The task is to find, among 13 crystals of two elements, a crystal whose band gap is 3.71 eV within 0.30 eV. Each candidate is calculated in turn with MGGAC, using VASP 6.6.1. All calculations start from structures that had been relaxed with HSE06+D3. Each candidate comes with its mean atomic mass, which is already known:

```
candidate         mean atomic mass (u)
CO2 (Pbcn)                          15
NiO2 (CdI2 type)                    30
CS2 (Pnma)                          25
AlS (P6_3/mmc)                      30
InS (P6_3/mmc)                      73
HgI (I4/mmm)                       164
Se2C (Pnma)                         57
Se2C (Pbcn)                         57
GaS (P6_3/mmc)                      51
CS2 (Pbcn)                          25
Te2C (Pbcn)                         89
TiS3 (P2_1/m)                       36
SF6 (Im-3m)                         21
```

Earlier results hold a useful trend for crystals of two elements. Their band gaps mostly fall as their mean atomic masses rise, so a higher mean atomic mass points to a smaller band gap, and this guides the choice.

For the first candidate, GaS, the result is 2.41 eV. The result is too low. With a lower mean atomic mass of 30 u, NiO2 is next and gives 1.73 eV. The result for NiO2 moved away from the target, against the rule of thumb. So the mean atomic mass is not all that counts, and the search goes on. Next, CO2 was chosen for its lower mean atomic mass of 15 u, since the previous value was too low. It yields 7.89 eV. This is too high, so the next candidate has a higher mean atomic mass: CS2 (Pnma), at 25 u. It gives 3.84 eV. After four runs, CS2 (Pnma) gives 3.84 eV and meets the target.